Calculations with vdW-DF-cx in SIESTA, made for one candidate at a time, are to find which of 8 crystals that contain silicon has a minimum direct gap of 2.92 eV, within 0.20 eV. The mean nearest-neighbour distance of every candidate is known from previous calculations and is collected in the following table.

| candidate | structure | mean nearest-neighbour distance (Å) |
|---|---|---|
| Si7Ge | P-4m2 | 2.38 |
| SiO2 | I4_1/amd | 1.77 |
| Sc2SiGeO7 | Cm | 1.77 |
| TiSiC2 | P6_3mc | 1.95 |
| SiC | zinc blende | 1.90 |
| CrSi2 | P6_222 | 2.47 |
| Si3Sn | P-4m2 | 2.46 |
| Sr3SiSe | P3m1 | 3.12 |

Previous results for crystals that contain silicon show mean nearest-neighbour distance and minimum direct gap mostly moving in opposite directions, those with a larger mean nearest-neighbour distance having a smaller minimum direct gap. This guides the selection. The first candidate is Sc2SiGeO7, whose minimum direct gap comes out as 4.65 eV. Too high a result calls for a larger mean nearest-neighbour distance. The choice falls on TiSiC2, whose mean nearest-neighbour distance is 1.95 Å, and it gives 1.21 eV. A linear estimate from the last two results places the target near a mean nearest-neighbour distance of 1.86 Å. The closest remaining candidate is SiC, at 1.90 Å, which yields 4.49 eV. Across three runs, the search narrowed the mean nearest-neighbour distance of the wanted crystal to the interval from 1.90 Å to 1.95 Å, as the results and the guiding rule require. The candidate list holds no untried crystal in that interval, and the search ends without a result. The closest value obtained was that of SiC, 4.49 eV.